The question was which of 10 crystals of space group I4/mmm that contain palladium had a Fermi velocity of 2.640 ×10⁵ m/s, within 0.100 ×10⁵ m/s. The Fermi velocity was calculated with PBE in FLEUR, one candidate at a time. The calculations started from structures that had already been relaxed with PBEsol. The values of the mean atomic mass, known in advance for each candidate, are collected below.

```
candidate  mean atomic mass (u)
Pd                        106.4
InPd3                     108.5
Hf2Pd                     154.5
NbPd3                     103.0
VPd3                       92.6
TaPd3                     125.1
Ni2Pd                      74.6
TlPd3                     130.9
Ti2Pd                      67.4
TiPd2                      86.9
```

Among crystals of space group I4/mmm that contain palladium, a higher mean atomic mass had mostly gone with a higher Fermi velocity in earlier results. The choice of candidates followed this trend. The first candidate was VPd3, whose Fermi velocity came out at 2.966 ×10⁵ m/s. The result exceeded the target, and a candidate with a lower mean atomic mass was chosen, TiPd2 at 86.9 u. This gave 3.309 ×10⁵ m/s. The result for TiPd2 moved away from the target, against the rule of thumb, so the mean atomic mass was not all that counted. The search went on. As the value was above the target, Ni2Pd was calculated next, having a lower mean atomic mass, 74.6 u. It gave 2.691 ×10⁵ m/s. The crystal examined last was accordingly the one being looked for.